The question is at which thickness of a film with (10-10) faces the minimum direct gap of AlN (wurtzite) reaches 2.85 eV. A tolerance of 0.01 eV is allowed. Calculations with LDA in VASP answer it. Before these calculations, the structures had been relaxed with PBEsol. Only the following settings can be computed: 8.1, 10.8, 13.5 and 16.2 Å.

At 8.1 Å, the first run yields 2.65 eV.

An extreme setting was tried first. The value there is too low. Only one direction is left open. Setting 10.8 Å is run next. It yields 2.77 eV.

Right direction, too small a step. The next run goes further, to 13.5 Å. It returns 2.85 eV.

This matches the target of 2.85 eV within the tolerance. The search ends after three runs.